Matching the width of the top valence band of CaS (rock salt) to a target by changing the pressure

At which pressure does the width of the top valence band of CaS (rock salt) reach 1.72 eV, within 0.01 eV? We answer this with PBE calculations in the unnamed code. Calculations can be done at -2, -1, 0, 0.3, 0.7, 1.5, 5, 7.5 and 10 GPa only.

A first calculation at 0 GPa yields 1.53 eV. Too low. A second run at -2 GPa is needed to see the trend. It gives 1.45 eV. From a straight line through the last two points, the target lies at about 4.75 GPa. The run at 5 GPa gives 1.68 eV. We go further in the same direction, to 7.5 GPa. The result is 1.75 eV. The target of 1.72 eV lies between the results for 5 GPa and 7.5 GPa, which are neighbouring settings. Neither result is within the tolerance. The closest is 7.5 GPa, with 1.75 eV. A straight line between the two results reaches the target at about 6.43 GPa.